Runs with rigid-ion Morse in LAMMPS are used to locate the biaxial strain in the (0001) plane at which the mean nearest-neighbour distance of MgZn3O4 (P3m1) equals 1.9749 Å, within 0.0009 Å. Available settings for the runs: -1.6, -0.8, 0, +0.8 and +1.6 %. No other values can be run.

First run at 0 %: 1.9666 Å. Value too low at this point. Because stretching a crystal usually moves its atoms apart, the correction points toward +0.8 %. Run at +0.8 %: 1.9711 Å.

From a linear estimate through the last two points, the target lies at about +1.48 %. The nearest setting available is +1.6 %, which gives 1.9753 Å. That meets the target 1.9749 Å within tolerance. Search stopped after three runs.